Finding a crystal with a given minimum direct gap among crystals that contain antimony

The task is to find, among 8 crystals that contain antimony, one whose minimum direct gap equals 0.370 eV within 0.030 eV. Calculations with PBEsol in GPAW 26.7.0 are done one candidate at a time. The crystal structures had been relaxed beforehand with PBE+D3(BJ). For every candidate, the mean atomic mass is already known. The table lists it.

\begin{tabular}{lr}
\hline
candidate & mean atomic mass (u) \\
\hline
AlB5Sb3N3 (C2) & 40.69 \\
BiSbS3 (R3m) & 85.38 \\
Sb4TeSeS2I4 (Pm) & 105.44 \\
BiSbTeSe2 (R3m) & 123.26 \\
In2SbBr (Cm) & 107.83 \\
SbSBr (Pnma) & 77.91 \\
Ga2SbBr (Cm) & 85.28 \\
InB5Sb3N3 (C2) & 48.01 \\
\hline
\end{tabular}

For crystals that contain antimony, earlier results indicate that the mean atomic mass and the minimum direct gap tend to move in opposite directions. This informs which candidate to try. The first candidate is Ga2SbBr. Its minimum direct gap comes out as 0.607 eV. Too high. We move to a higher mean atomic mass and select Sb4TeSeS2I4, with 105.44 u. There the value is 1.045 eV. Against expectation, Sb4TeSeS2I4 moved away from the target. The mean atomic mass is a useful guide, but not a complete one. We proceed. Since the result is above the target, we look for a higher mean atomic mass. BiSbTeSe2, at 123.26 u, gives 0.274 eV. The result lies below the target. We therefore turn to a crystal with a lower mean atomic mass: In2SbBr, at 107.83 u. Its value is 0.383 eV. This is the crystal we were looking for.